The aim is to find, among 11 crystals of space group Pmm2 that contain phosphorus, one with a formation energy of -0.493 eV/atom within 0.010 eV/atom. Candidates are calculated one at a time with PBEsol in the unnamed plane-wave code. The table below lists the volume per atom for each candidate, taken from earlier calculations.

```
candidate,volume per atom (Å³)
AlIn3SbAsP2,26.83
In3Sb2P,31.29
Ta2NbPS10,21.46
Al3InAsP3,22.18
Ga4SbAs2P,23.31
Al2In2SbAsP2,25.40
AlInAsP,23.99
Al3InSbAsP2,24.23
AlGa3Bi3P,28.46
Al3GaAsP3,20.95
Ga3In3Sb2As2P2,26.34
```

Among crystals of space group Pmm2 that contain phosphorus, a larger volume per atom has in earlier results mostly gone with a higher formation energy. The search makes use of this.

First, Ga3In3Sb2As2P2 is calculated, giving -0.160 eV/atom. Since the result is too high, Al3GaAsP3 is chosen next for its smaller volume per atom of 20.95 Å³. The result is -0.493 eV/atom. This crystal fulfils the requirement. No further candidates are examined.